**Finding the strain along a shortest lattice vector under uniaxial stress that gives SnO (single layer) a chosen mean nearest-neighbour distance**

Calculations with PBE+D3(BJ) in GPAW determine the strain along a shortest lattice vector under uniaxial stress that brings the mean nearest-neighbour distance of SnO (single layer) to 2.235 Å within 0.001 Å. Of all settings, only 0, +1, +2 and +4 % can be used for runs.

Run 1 at +2 %: 2.230 Å.

Too low, direction unknown from one run. Second run at +4 % gives 2.220 Å.

A straight line through the last two runs reaches the target at about +1.0 %. The nearest available setting, +1 %, gives 2.235 Å.

The search is complete after three runs, as this result lies within tolerance.